Looking through films with (11-20) faces that contain tellurium for the right electron affinity

Which of these 12 films with (11-20) faces that contain tellurium has an electron affinity of 4.097 eV, within 0.030 eV? I calculated the electron affinity one candidate at a time with r2SCAN in VASP. Earlier calculations give the band gap of every candidate, listed below.

| candidate | crystal structure | film | band gap (eV) |
|---|---|---|---|
| MgPbTeSe(11-20) | R3m | 8.5 Å | 1.909 |
| ZnCd4Te5(11-20) | R3m | 6.8 Å | 1.944 |
| Pb2TeS(11-20) | R-3m | 10.9 Å | 0.442 |
| Zn2TeSe(11-20) | R3m | 4.1 Å | 2.894 |
| MgZnCd3Te5(11-20) | R3m | 6.8 Å | 2.123 |
| ZnHgTeSe(11-20) | P3m1 | 6.4 Å | 1.816 |
| Ge2TeSe(11-20) | R3m | 4.1 Å | 1.028 |
| Sn2TeSe(11-20) | R-3m | 8.7 Å | 0.896 |
| SnPbTeSe(11-20) | R3m | 6.6 Å | 0.650 |
| Cd4Te2SeS(11-20) | R3m | 6.6 Å | 1.876 |
| ZnCdTe2(11-20) | P3m1 | 8.8 Å | 2.238 |
| ScCuTe2(11-20) | P3m1 | 8.5 Å | 1.202 |

Past results on films with (11-20) faces that contain tellurium point one way. A larger band gap usually comes with a smaller electron affinity, and that helps decide what to try.

1. First candidate: MgPbTeSe(11-20). Its electron affinity comes out at 3.355 eV.
2. Too low. Going to a smaller band gap, I picked Pb2TeS(11-20) (0.442 eV), which gives 4.134 eV.
3. A straight line through the last two results puts the target at a band gap of about 0.512 eV. Among the remaining candidates, SnPbTeSe(11-20) comes nearest, at 0.650 eV. It gives 3.934 eV.

Nothing found after three runs. The goal was 4.097 eV, and the results point to a band gap somewhere between 0.442 eV and 0.650 eV. No candidate left to try sits in that range. The nearest value came from Pb2TeS(11-20), with 4.134 eV.